**The biaxial strain in the (0001) plane at which WN (WC type) reaches a target density**

Using PET-MAD-S 1.6 in UPET, we determine the biaxial strain in the (0001) plane at which WN (WC type) attains a density of 15.92 g/cm³, to within 0.06 g/cm³. We compute this quantity only at -3, -1.5, 0, +1.5 and +3 %.

A first calculation at 0 % gives 16.21 g/cm³. Because stretching a crystal usually lowers its density and the present value is too high, we choose +3 % as the next setting. It gives 15.63 g/cm³. From a linear estimate, the target lies at about +1.5 %. The nearest setting we can use is +1.5 %, and it yields 15.93 g/cm³. This run satisfies the tolerance and completes the search.

For reference, the table below gives each run in chronological order.

```
strain (%)  density (g/cm³)
0                     16.21
3                     15.63
1.5                   15.93
```